The question here is at which pressure the mean nearest-neighbour distance of Zr5CuPb3 (P6_3/mcm) reaches 2.851 Å, within 0.001 Å, and we answer it with PBE calculations in the unnamed code. Now, runs can be done at 0, 0.5, 1 and 2 GPa, but not at any other setting.

First we try 1 GPa. That gives 2.858 Å.

What we have so far is too high. Physics helps here: pressure usually brings the atoms closer together. Following that, the next setting is 2 GPa, and it gives 2.851 Å.

So we have hit the target of 2.851 Å within the tolerance, and it took two runs in total.